## A search of crystals that contain tungsten for a given minimum direct gap

Which of 10 crystals that contain tungsten has a minimum direct gap of 1.09 eV, within 0.10 eV? To find out, the minimum direct gap was calculated for one candidate after another with PBEsol in VASP 6.6.1. The geometries come from an earlier relaxation with PBE.

Below is a table of the candidates with their mean atomic mass, which is already known.

```json
[
  {"candidate": "Li2WO4 (spinel)", "mean atomic mass (u)": 37},
  {"candidate": "ZnWO4 (P2/c)", "mean atomic mass (u)": 52},
  {"candidate": "Li2HfWO6 (R3)", "mean atomic mass (u)": 47},
  {"candidate": "WO3 (P-42_1m)", "mean atomic mass (u)": 58},
  {"candidate": "WO3 (ReO3 type)", "mean atomic mass (u)": 58},
  {"candidate": "Y6WO12 (R-3)", "mean atomic mass (u)": 48},
  {"candidate": "WSnO5 (Pm)", "mean atomic mass (u)": 55},
  {"candidate": "Li2ZrWO6 (R3)", "mean atomic mass (u)": 38},
  {"candidate": "Na2WO4 (spinel)", "mean atomic mass (u)": 42},
  {"candidate": "Li2WSnO6 (R3)", "mean atomic mass (u)": 41}
]
```

The choice of candidates was guided by earlier results for crystals that contain tungsten, in which a higher mean atomic mass is mostly accompanied by a smaller minimum direct gap. The search started with Li2ZrWO6, giving a minimum direct gap of 3.08 eV. Since the result is too high, I moved to ZnWO4, whose mean atomic mass is higher at 52 u, and this gives 2.71 eV. The value is above the target, so the next candidate has a higher mean atomic mass. This is WO3 (P-42_1m) (58 u), which gives 1.19 eV. This is close enough to 1.09 eV to meet the tolerance, so this crystal is the one that was wanted.